At which strain along [100] under uniaxial stress does the effective electron mass of Na3V6N11 (P4bm) reach 1.658 mₑ, within 0.020 mₑ? Calculations with r2SCAN+D3(BJ) in the unnamed code are used to find out. Runs can be performed at -3, -2, -1 and 0 % and at no other settings.

The first run, at 0 %, gives 1.594 mₑ. A value too low at the extreme setting leaves settings on one side only. Of these, -1 % comes next. Its result is 1.671 mₑ. With the target at 1.658 mₑ, the result falls within the tolerance. The search therefore stops. By interpolation between the runs, the value of exactly 1.658 mₑ falls at about -0.83 %.